For SiGe4 (Imma), the question is which biaxial strain in the (010) plane gives a mean nearest-neighbour distance of 2.4077 Å, within 0.0020 Å. Calculations with PBEsol, run in Quantum ESPRESSO, are used to answer it. For this question, results exist at -3, -2, -1 and 0 % only.

At -3 %, the starting point, the result is 2.3826 Å. Because stretching a crystal usually moves its atoms apart, a result that is too low tells us which side to search on. The next run uses -1 % and gives 2.4090 Å. The value is within the tolerance, which completes the search after two runs.